Screening bismuth-doped crystals that contain sulfur by change in volume per atom

Which of 11 bismuth-doped crystals that contain sulfur has a change in volume per atom of 4.593 %, within 0.100 %? We calculated the change in volume per atom for one candidate at a time with PBE+D3(BJ) in VASP. Earlier calculations give the distance to the site's neighbours of each candidate:

```
candidate   crystal structure                      defect  mean distance to neighbours (Å)
Ga3InSeS3                P3m1  Bi-doped, cell of 32 atoms                           2.7496
Zr2HfSe4S2               P3m1  Bi-doped, cell of 36 atoms                           3.0530
ZrW3S8                  P-6m2  Bi-doped, cell of 36 atoms                           2.8854
TaMoTeS3                 P3m1  Bi-doped, cell of 24 atoms                           2.6935
Mo4TeSeS6                  Pm  Bi-doped, cell of 24 atoms                           2.8665
ZrSnTeS3                 P3m1  Bi-doped, cell of 36 atoms                           2.7776
In4TeSeS2                P3m1  Bi-doped, cell of 32 atoms                           2.9235
W3MoSe6S2                  Pm  Bi-doped, cell of 24 atoms                           2.8780
Hf2TiS6                  C2/m  Bi-doped, cell of 36 atoms                           2.7375
ReMoTeS3                 P3m1  Bi-doped, cell of 24 atoms                           2.9323
ZnPbSeS                  P3m1  Bi-doped, cell of 32 atoms                           2.7899
```

The choice is guided by earlier results for bismuth-doped crystals that contain sulfur: in these, a larger distance to the site's neighbours usually comes with a smaller change in volume per atom.

1. For Bi-doped Ga3InSeS3, the first candidate, the change in volume per atom is 2.037 %.
2. Below the target, hence a smaller distance to the site's neighbours: Bi-doped TaMoTeS3, with 2.6935 Å, gives 4.621 %.

This is the crystal sought, so the search ends here.